Tuning the density of Be2C (antifluorite) by biaxial strain in the (110) plane

The target is a density of 2.379 g/cm³ for Be2C (antifluorite), with a tolerance of 0.005 g/cm³. The setting varied is the biaxial strain in the (110) plane. Each run uses PBEsol in VASP 6.6.1. Runs were possible only at the settings 0, +0.8, +1.6 and +2.4 %.

The starting point is 0 %. It gives 2.482 g/cm³. The result so far is too high. It is known that stretching a crystal usually lowers its density. The next run therefore uses +0.8 %. It gives 2.447 g/cm³.

A linear estimate from the last two points puts the target near +2.35 %. We run at +2.4 %, the closest setting available. The result is 2.379 g/cm³. The result falls within the tolerance. In total, the search took three runs.